Calculations at the PBEsol level in the unnamed plane-wave code were used to locate the strain along [110] under uniaxial stress at which Pa3Sb4 (I-43d) attains a density of 10.688 g/cm³, to within 0.004 g/cm³. Runs can be carried out only at -1, -0.5, 0, +0.5 and +1 %, with no intermediate settings.

At -1 %, the initial run returns 10.709 g/cm³. It is known that stretching a crystal usually lowers its density. As the value reached so far is too high, the search moves to the side this points to, where -0.5 % gives 10.688 g/cm³. The value is within the tolerance, which ends the search.